Calculations with rev-vdW-DF2 in VASP are used to find at which thickness of a hydrogen-capped film with (110) faces the electron affinity of GeSn (zinc blende) comes to 4.181 eV, within 0.030 eV. The crystal structures had been relaxed with PBE before these calculations. Runs could be performed at 4.4, 6.6, 8.8 and 11 Å and at no other settings.

The search begins at 6.6 Å, which gives 4.050 eV. Since the value is too low and a single run gives no direction, a second one follows at 8.8 Å, yielding 4.198 eV. That result is within the tolerance, and no further runs were needed.